Searching among crystals that contain phosphorus for a prescribed Debye temperature

Which of 11 crystals that contain phosphorus has a Debye temperature of 327.92 K, within 10.00 K, is examined here with SevenNet-0 in SevenNet, the Debye temperature being calculated for one candidate at a time. For each candidate, the mean nearest-neighbour distance obtained in earlier calculations is given in the table below.

```
candidate     structure  mean nearest-neighbour distance (Å)
In7Sb2P5            R3m                                2.609
Al3BAs2P2            Pm                                2.230
AlGa3InP5          Imm2                                2.405
Al10GaInP6N6         P1                                2.068
Ga2InP3           I-4m2                                2.422
Ga4As3P           P-43m                                2.437
AlIn3Bi2P2           P1                                2.610
B6Sb2AsP3            Pm                                2.040
Al5GaAs3P3         P31m                                2.405
Sr3BPO3        P6_3/mmc                                2.069
NaPF6               R-3                                1.725
```

Among crystals that contain phosphorus, a larger mean nearest-neighbour distance has been found in earlier results to go mostly with a lower Debye temperature, and the selection was guided accordingly.

1. The search is begun with Ga2InP3, giving 305.27 K.
2. The value is too low, and AlGa3InP5, having a smaller mean nearest-neighbour distance of 2.405 Å, is therefore examined. It gives 329.30 K.

This crystal meets the target within the tolerance and is thus the one being looked for.